Using GPAW with LDA, we calculate the density of states near the Fermi level of 10 films that contain titanium, one at a time, until one reaches 0.58 states/eV per atom within 0.03 states/eV per atom.

For each candidate, the mean nearest-neighbour distance is already known from earlier calculations:

| candidate | crystal structure | film | mean nearest-neighbour distance (Å) |
|---|---|---|---|
| TiCu(110) | P4/mmm | 7.4 Å | 2.5572 |
| TiNbO4(010) | Cmmm | 10.0 Å | 1.9129 |
| TiRu(110) | CsCl type | 12.8 Å | 2.5685 |
| TiVSi4(001) | P2/c | 11.5 Å | 2.4325 |
| TiO(10-10) | P-62m | 11.4 Å | 1.9880 |
| TiSi(010) | Pnma | 7.2 Å | 2.4201 |
| YTi2Ga4(101) | I4/mmm | 8.3 Å | 2.6077 |
| TiN(001) | rock salt | 10.4 Å | 2.0454 |
| TiMo(100) | Cmmm | 10.9 Å | 2.5625 |
| HfTiN2(11-20) | P-6m2 | 6.0 Å | 2.0199 |

We are guided by a trend from earlier results for films that contain titanium: a larger mean nearest-neighbour distance mostly comes with a higher density of states near the Fermi level. The first candidate is HfTiN2(11-20), with a density of states near the Fermi level of 0.66 states/eV per atom. To bring the value down, the search moves to a smaller mean nearest-neighbour distance and takes TiO(10-10) (1.9880 Å), which gives 0.58 states/eV per atom. The target is met by TiO(10-10), with 0.58 states/eV per atom, after two runs.